The aim was to find which of 10 crystals that contain oxygen has a volume per atom of 13.8 Å³, within 0.5 Å³. Candidates were calculated one after another using HSE06 in VASP 6.6.1. For all candidates, the mean atomic mass is known in advance, as listed below.

| candidate | structure | mean atomic mass (u) |
|---|---|---|
| Sr2SeO | P4/mmm | 67.55 |
| MnO | WC type | 35.47 |
| BaO | rock salt | 76.66 |
| SiO2 | I-42d | 20.03 |
| MgO | rock salt | 20.15 |
| CaO | rock salt | 28.04 |
| SnO | CsCl type | 67.35 |
| SrO | rock salt | 51.81 |
| MgO2 | R-3m | 18.77 |
| H4CN2O | P-42_1m | 7.51 |

The search is guided by a trend seen in earlier results for crystals that contain oxygen. In these, a higher mean atomic mass is mostly accompanied by a larger volume per atom.

1. Sr2SeO was calculated first and gave a volume per atom of 25.0 Å³.
2. The last result exceeded the target. We therefore moved to a lower mean atomic mass and calculated MgO2 (18.77 u), obtaining 9.9 Å³.
3. A linear estimate based on the last two results points to a mean atomic mass of about 31.37 u. The next candidate was therefore CaO, at 28.04 u, which gave 13.9 Å³.

It is therefore the crystal that was looked for. The search required three runs.